# Tuning the mean nearest-neighbour distance of Hf2NiPtSi4 (Pm) by varying the biaxial strain in the (001) plane

Which biaxial strain in the (001) plane brings the mean nearest-neighbour distance of Hf2NiPtSi4 (Pm) to 2.5035 Å within 0.0005 Å? r2SCAN runs in VASP 6.6.1 decide it. Settings other than -1.5, -0.75, 0, +0.75 and +1.5 % cannot be run.

Run 1, at 0 %, gives 2.5025 Å. Stretching a crystal usually moves its atoms apart. With the value too low, this points to +0.75 %, which gives 2.5050 Å. 0 % and +0.75 % are neighbouring settings, and the target of 2.5035 Å falls between their results, yet neither result is within tolerance. The search ends without a match. The closest result is 2.5025 Å, for 0 %. Linear interpolation puts the target at about +0.30 %.